# Finding the share of Al replaced by Ti that gives AlN (rock salt) the mean nearest-neighbour distance we want

Our goal here is a mean nearest-neighbour distance of 2.0107 Å for AlN (rock salt), within 0.0040 Å. We vary the share of Al replaced by Ti and calculate each setting with LDA in SIESTA 5.4.2. Here the calculations cover 0, 25, 50, 75 and 100 % and no other settings.

The first run, at 75 %, gives 2.0792 Å. That lands above the target. To see which way to go, we run a second time at 25 % and get 2.0405 Å. The value moves toward the target without reaching it. We step further to 0 % and get 2.0095 Å. We are within the tolerance now, so we can stop. In total it takes three runs.